# Minimum direct gap of Ge2Sn2Te3Se (single layer) as a function of biaxial strain in its plane

The task is to find the biaxial strain in its plane at which the minimum direct gap of Ge2Sn2Te3Se (single layer) reaches 0.36 eV, within 0.01 eV. LDA calculations in GPAW 26.7.0 provide the answer. Before these runs, rev-vdW-DF2 relaxes each crystal structure. We can run calculations only at -0.8, 0, +0.8 and +1.6 %.

We start at −0.8 % and obtain 0.26 eV. Because the first run sits at an end of the range and falls short, the search continues on the one remaining side. Setting 0 % follows and yields 0.31 eV. The straight line through the two latest runs hits the target at about +0.80 %. We take +0.8 %, the nearest setting, and obtain 0.36 eV. This lies within the tolerance around the target of 0.36 eV, so the search stops after three runs.